## A search over the biaxial strain in the (0001) plane for a target density of Ga2SeS (P6_3mc)

Calculations with PBEsol+D3(BJ) in GPAW are used to find a biaxial strain in the (0001) plane for Ga2SeS (P6_3mc). At that setting, the density should equal 4.838 g/cm³ within 0.007 g/cm³. Only the settings -1.5, -1, -0.5 and 0 % can be computed. Values between them are not available.

At 0 %, the starting point, the value is 4.747 g/cm³. So far the result is too low. It is known that stretching a crystal usually lowers its density. The search therefore moves to −0.5 %. The value there is 4.781 g/cm³. A linear estimate from the last two results points to about −1.34 %. We take the closest setting, −1.5 %, and obtain 4.853 g/cm³. Since the target falls between the values at −1.5 % and −0.5 %, the next setting is −1 %. It yields 4.816 g/cm³. The settings −1.5 % and −1 % are neighbours, and the target of 4.838 g/cm³ lies between their results. Neither result is within the tolerance. The closest is −1.5 %, with 4.853 g/cm³. A straight line between the two results reaches the target at about −1.30 %.